In this part we want to find the share of Zn replaced by Mg at which the band gap of ZnS (zinc blende) reaches 3.8 eV, within 0.1 eV. To answer this we ran calculations with HSE06 in VASP. For the crystal structures we relied on a previous relaxation done with PBE. The runs were limited to 0, 25, 50, 75 and 100 %, so no other settings were available to us.

The run at 0 % comes out at 3.2 eV. The value from the first run, at the extreme setting, was too low. With only one direction left to go, we moved on to 50 %. This run gave 3.7 eV. That is within the tolerance, so the search stops here.